This section describes a search among 10 crystals of two elements for one whose Young's modulus equals 47.56 GPa, within 7.00 GPa. Each candidate is calculated individually with PET-OMat-S in UPET. Values of the volume per atom from earlier calculations are available for each candidate and are shown in the table below.

| candidate | structure | volume per atom (Å³) |
|---|---|---|
| Au4W | I4/m | 17.5 |
| Ti3Co | P4/mmm | 15.0 |
| TaAl | P4/mmm | 16.8 |
| Ru2O3 | R-3c | 10.7 |
| Ta3Mo2 | I4/mmm | 17.1 |
| GaRu3 | I4/mmm | 14.0 |
| VPt4 | I4/m | 15.0 |
| Pd3Pt | Cu3Au type | 15.3 |
| AlPb2 | I4/mmm | 27.9 |
| CoNi5 | C2/m | 10.8 |

Earlier results for crystals of two elements show that those with a larger volume per atom mostly have a lower Young's modulus. This relation is used to guide the choice of candidates.

The search begins with CoNi5. Its Young's modulus is calculated to be 252.28 GPa. This is too high, so a crystal with a larger volume per atom is chosen next: AlPb2, with a volume per atom of 27.9 Å³. It gives 14.63 GPa. As the result is too low, a candidate with a smaller volume per atom is taken next. For Au4W (17.5 Å³), the calculation gives 50.76 GPa. The calculation for Au4W yields 50.76 GPa, which is within the tolerance. This concludes the search after three runs.